The aim is to find the pressure at which the lattice parameter a of Y2TeSe2 (I-4m2) reaches 4.245 Å, within 0.010 Å. Calculations with PBE in CP2K are used to answer this. At settings other than 0, 2, 4 and 6 GPa, no runs could be done.

At 0 GPa, the first calculation gives 4.409 Å. Up to this point the value was too high. It is known that pressure usually shortens the lattice parameters, so the search moved to 4 GPa and obtained 4.275 Å. The direction was right, but the step was too small. A run further on, at 6 GPa, gives 4.221 Å. Both 4 GPa and 6 GPa miss the target of 4.245 Å, one from above and one from below, and no setting lies between them. The closer one is 6 GPa, which gave 4.221 Å. Drawing a straight line between the two results gives about 5.1 GPa for the target.